Among 13 crystals with the rock-salt structure, I look for an elastic constant C44 of 5.21 GPa within 1.00 GPa. Each candidate is calculated in turn with PET-OMat-S in UPET. From earlier calculations, I have the following values of volume per atom for the candidates.

| candidate | volume per atom (Å³) |
|---|---|
| CdSe | 23.74 |
| TiN | 9.62 |
| BaSe | 37.38 |
| LiH | 7.98 |
| LaSb | 35.11 |
| PbBi | 34.51 |
| SnSb | 29.50 |
| SnAs | 24.35 |
| KF | 19.92 |
| CeS | 23.08 |
| GeSb | 24.76 |
| PbO | 18.20 |
| MgTe | 26.63 |

I guide the selection by a trend seen in earlier results for crystals with the rock-salt structure: a larger volume per atom mostly comes with a lower elastic constant C44.

I begin with GeSb and find an elastic constant C44 of 10.25 GPa.

Since the value is too high, the next candidate should have a larger volume per atom. I take MgTe (26.63 Å³), which yields 29.91 GPa.

Contrary to the rule of thumb, MgTe lies further from the target, which shows that the volume per atom alone does not decide the outcome. Since the value is too high, the next candidate should have a larger volume per atom. I take PbBi (34.51 Å³), which yields 5.50 GPa.

PbBi meets the target with 5.50 GPa, reached after three runs.